NaLaSn2O6 (Fm-3m): reaching a target lattice parameter a by varying the pressure

Search for NaLaSn2O6 (Fm-3m): at what pressure is the lattice parameter a equal to 7.891 Å, within 0.006 Å? Each run is an LDA calculation in VASP. Runs are available only at 0, 2.5, 5, 7.5 and 10 GPa.

First run: 0 GPa, giving 7.993 Å. So far the value is too high. The search moves to 2.5 GPa because pressure usually shortens the lattice parameters. Result: 7.958 Å.

A linear estimate from the last two runs puts the target at about 7.3 GPa. The next run is at 7.5 GPa, the nearest setting. Result: 7.893 Å. This is within the tolerance. The search ends.